For C (P6_3/mmc), we look for the biaxial strain in the (0001) plane that gives a volume per atom of 9.203 Å³ within 0.040 Å³. Each run is a calculation with rVV10 in the unnamed plane-wave code. Runs are available at 0, +1, +2 and +3 % and at no other settings.

We begin at 0 % and obtain 8.898 Å³.

It is known that stretching a crystal usually gives it more volume. With the present value too low, the search therefore continues with +1 %, and the result is 9.097 Å³.

A straight line through the last two runs reaches the target at about +1.5 %. The nearest available setting is +2 %, which gives 9.296 Å³.

The results for the neighbouring settings +1 % and +2 % enclose the target of 9.203 Å³, but both miss the tolerance. Of the two, +2 % is closer, at 9.296 Å³. A linear fit between them suggests that the target would be met at about +1.5 %.